Target for this search: a band gap of 0.852 eV for CsAuBr3 (I4/mmm), within 0.010 eV, set by choosing the biaxial strain in the (001) plane. The runs are done with HSE06@PBE in GPAW 26.7.0. Relaxation of the structures had been done with r2SCAN before this step. The available settings are -2.4, -1.6, -0.8 and 0 %, and runs at settings in between are not possible.

The first run, at 0 %, gives 1.052 eV. Starting from an end setting gave a result that is too high. The search therefore proceeds in the one direction left open, to -0.8 %, where the result is 0.954 eV. Following a linear estimate from the last two results, the target lies near -1.63 %, so the next run is at -1.6 %. It gives 0.858 eV. This lies within the tolerance, so the search ends here.

Below, the runs described in this report are given in the order in which they were performed.

```json
[
  {"strain (%)": 0, "band gap (eV)": 1.052},
  {"strain (%)": -0.8, "band gap (eV)": 0.954},
  {"strain (%)": -1.6, "band gap (eV)": 0.858}
]
```